### Target effective hole mass in crystals that contain nitrogen: candidate search

Among 12 crystals that contain nitrogen, one with an effective hole mass of 2.05 mₑ ± 0.07 mₑ is sought. Each candidate is calculated in turn, using LDA in Quantum ESPRESSO 7.5. The crystal structures were relaxed beforehand with PBEsol.

Previously calculated band gaps of the candidates are as follows.

```
candidate          band gap (eV)
Al3P2N (Cmc2_1)            1.808
CsN3 (P4/mmm)              3.600
Sc3AlN4 (P-43m)            2.447
CaBe2N2 (P-3m1)            1.827
Al2InB3N6 (P3m1)           0.730
YScAlN3 (Imm2)             0.459
AlIn2N3 (R3)               0.632
AlGa2In3N6 (P31m)          0.580
Y3Al2InN6 (P3m1)           1.228
Sc2AlN3 (R3)               1.269
NaCNO (R3m)                4.174
Li3N (P6/mmm)              1.128
```

For crystals that contain nitrogen, earlier results indicate that band gaps and effective hole masses mostly rise together. Candidates are chosen accordingly. Candidate 1, Li3N: effective hole mass 1.33 mₑ. The value is too low. Sc3AlN4, with a larger band gap of 2.447 eV, comes next and gives 1.92 mₑ. That is too low. Next comes a crystal with a larger band gap: CsN3, at 3.600 eV. It gives 2.02 mₑ. This crystal satisfies the search for 2.05 mₑ. Total: three runs.